I wanted to know at which biaxial strain in the (001) plane the volume per atom of Na5I2Cl3 (C2/m) reaches 27.916 Å³, within 0.030 Å³. I answered this with calculations using PBE in GPAW. The answer has to come from runs at -1, -0.5, 0, +0.5 and +1 %, as I cannot run at any other setting.

A first calculation at 0 % gives 27.752 Å³. The current value is too low. From physics, stretching a crystal usually gives it more volume. The next setting is therefore +1 %, and there the value is 28.102 Å³.

A straight line through the two latest runs points to about +0.47 %. The nearest available setting is +0.5 %, where I obtained 27.925 Å³. With this result the search is finished, after three runs in total.